# Finding the pressure that gives LiZnF3 (Cmcm) a desired lattice parameter c

To find out which pressure gives LiZnF3 (Cmcm) a lattice parameter c of 7.137 Å, within 0.020 Å, we carry out a series of MACE-MPA-0 calculations in MACE 0.3.16. Calculations are available only at the following settings: 0, 4, 8 and 16 GPa.

A first calculation at 8 GPa yields 7.269 Å. The value so far is too high. Since pressure usually shortens the lattice parameters, the next setting to try is 16 GPa, which gives 7.123 Å. With that, the target is met within the tolerance, and the search ends. Exactly 7.137 Å would correspond, by interpolation between the runs, to about 15.23 GPa.